Finding a wanted density within crystals of three elements

Which of 13 crystals of three elements has a density of 4.796 g/cm³, within 0.200 g/cm³? To answer this, PET-MAD-S 1.6+D3(BJ) calculations in UPET were run for one candidate at a time. Known values of the mean atomic mass for the candidates were as follows.

```
candidate  structure  mean atomic mass (u)
Ga2SeS           R3m                    63
IrSbS         Pmn2_1                   115
MoSnS4         P-6m2                    57
ZnGeBr6           R3                    77
Ga4AsP3         Amm2                    56
Mo4Se5S3        P3m1                    73
AlGa3P4        P-43m                    45
YCuTe2          P3m1                   102
Bi2Te2Se        R-3m                   150
MgZnO2          P3m1                    30
Al5AsP4          I-4                    33
Al2GaF9       P4/mmm                    25
Si2GeO6         C222                    25
```

The search drew on earlier results for crystals of three elements, in which a higher mean atomic mass mostly coincided with a higher density. The search began with YCuTe2, which gave 6.145 g/cm³. Too high. A lower mean atomic mass was sought, and Mo4Se5S3, at 73 u, gave 6.181 g/cm³. With Mo4Se5S3 the result moved away from the target, contrary to the rule of thumb. More than the mean atomic mass was involved, so the search went on. Since the value exceeded the target, AlGa3P4 was chosen for its lower mean atomic mass of 45 u. Its result was 3.733 g/cm³. The last two results, joined by a straight line, pointed to a mean atomic mass of about 57 u. Among the remaining crystals, MoSnS4 was closest at 57 u, giving 4.724 g/cm³. The result for MoSnS4, 4.724 g/cm³, met the target of 4.796 g/cm³. The search ended after four runs.